**Search among crystals that contain tellurium for a given Debye temperature**

To find which of 13 crystals that contain tellurium has a Debye temperature of 146 K within 2 K, I calculated the candidates one by one using UPET at the PET-OMat-S+D3(BJ) level.

The volume per atom of each candidate is known from earlier calculations and is listed in the following table.

| candidate | volume per atom (Å³) |
|---|---|
| Mg3Zn2CdHg2Te8 (C2) | 32.4 |
| Zn3Cd3Te4S2 (Pm) | 28.1 |
| ZnCd2Te2Se (P3m1) | 30.4 |
| Cd6TeS5 (P31m) | 26.6 |
| BiSb7Te12 (R3m) | 32.2 |
| ZnHg2Te3 (I-4m2) | 32.7 |
| Cd4HgTeSe4 (Cm) | 30.0 |
| Mg3TeSeS (P3m1) | 26.7 |
| Mg3Zn3Te5S (P3m1) | 28.7 |
| Zn2CdTeSe2 (P3m1) | 26.5 |
| Mg3Zn3Te5Se (P31m) | 29.5 |
| Zn3CdTe2SeS (P3m1) | 26.0 |
| SrTe2 (Pa-3) | 39.8 |

In earlier results for crystals that contain tellurium, those with a larger volume per atom mostly had a lower Debye temperature. I relied on this when choosing the next candidate.

I began with Zn3Cd3Te4S2, which gave 196 K.

As the result was above the target, the next candidate needed a larger volume per atom. ZnHg2Te3, with 32.7 Å³, gave 150 K.

The value was too high. SrTe2 has a larger volume per atom (39.8 Å³) and gave 93 K.

I found no crystal that meets the target of 146 K. Judging by the values obtained and by the rule used to choose candidates, the sought crystal would have a volume per atom from 32.7 Å³ to 39.8 Å³. None of the candidates not yet computed lies in this interval. Of those computed, ZnHg2Te3 came closest, with 150 K.